Locating the pressure at which LaAgO2 (P6_3/mmc) attains a given mean nearest-neighbour distance

For LaAgO2 (P6_3/mmc), the question is which pressure brings the mean nearest-neighbour distance to 2.1288 Å, within 0.0050 Å. This is answered by calculations with SevenNet-l3i5 in SevenNet. Runs are limited to 0, 5, 10 and 20 GPa, and no intermediate settings are available.

At 0 GPa, the starting point, the result is 2.1628 Å. So far the value is too high. It is known that pressure usually brings the atoms closer together. The search therefore moves to 10 GPa, which gives 2.1068 Å. Drawing a straight line through the two most recent points gives about 6.1 GPa for the target. The closest setting we can use is 5 GPa, and it yields 2.1322 Å. With this, the target of 2.1288 Å is met within the tolerance, and the search stops here.

A summary of these runs, in the order in which they were performed, is given in the following table.

| pressure (GPa) | mean nearest-neighbour distance (Å) |
|---|---|
| 0 | 2.1628 |
| 10 | 2.1068 |
| 5 | 2.1322 |